Which of 13 crystals that contain magnesium had a Young's modulus of 185.00 GPa, within 6.00 GPa? To find out, we calculated the Young's modulus of one candidate at a time, using MACE-MPA-0 in MACE 0.3.16. Before starting, we collected the formation energy of every candidate from earlier calculations, as shown in the following table.

\begin{tabular}{lrr}
\hline
candidate & structure & formation energy (eV/atom) \\
\hline
Mg2CdAs2 & P-4m2 & -0.3667 \\
Mg4ZnCdO6 & P1 & -2.2865 \\
Mg2Sb3AsO12 & Cmm2 & -1.8586 \\
Lu3MgO & Pm-3m & -1.2468 \\
MgZrS3 & Cm & -1.3876 \\
LaMg2SbO6 & R-3 & -2.5699 \\
MgZn2Se3 & P3m1 & -0.8944 \\
Mg2GeO4 & I-42d & -2.4469 \\
La2MgPb & P6\_3/mmc & -0.1658 \\
MgHg3S3O & P3m1 & -0.5450 \\
Li2Mg3Au & P-3m1 & -0.3175 \\
MgGa6Pd & P4/mmm & -0.2092 \\
Mg3ZnCd2O6 & C2/m & -1.9857 \\
\hline
\end{tabular}

We used a trend seen in earlier results for crystals that contain magnesium: those with a higher formation energy mostly had a lower Young's modulus. This guided which candidate we picked.

1. We started with La2MgPb. Its Young's modulus was 32.89 GPa.
2. This was too low, so next we chose a crystal with a lower formation energy: Mg3ZnCd2O6, whose formation energy is −1.9857 eV/atom. It gave 166.69 GPa.
3. From a linear estimate through the last two points, the target lay near a formation energy of −2.2347 eV/atom. The nearest candidate left was Mg4ZnCdO6, with −2.2865 eV/atom. Its result was 101.01 GPa.
4. The calculation for Mg4ZnCdO6 moved away from the target. This went against the rule of thumb, so the formation energy did not tell the whole story. The search continued. Since the value was too low, the next candidate needed a lower formation energy. We took LaMg2SbO6 (−2.5699 eV/atom), which gave 187.79 GPa.

Since this matched the target of 185.00 GPa closely enough, we had found the crystal we wanted.